In this exercise, we look for the pressure at which MgZnGeSnO6 (R3) has a minimum direct gap of 2.70 eV, to within 0.01 eV. The calculations use PBEsol in GPAW. Keep in mind that runs exist for 0, 2, 4 and 6 GPa only.

The calculation at 0 GPa comes out at 2.51 eV. With 2 GPa, the next run gives 2.58 eV. This is the only direction left, because the first run used the last setting at one end of the range and its value was too low. From a straight line through the last two points, the target should lie near 5.4 GPa. The closest setting we can use is 6 GPa, and there the result is 2.69 eV. The result is within the tolerance, and the search is finished after three runs.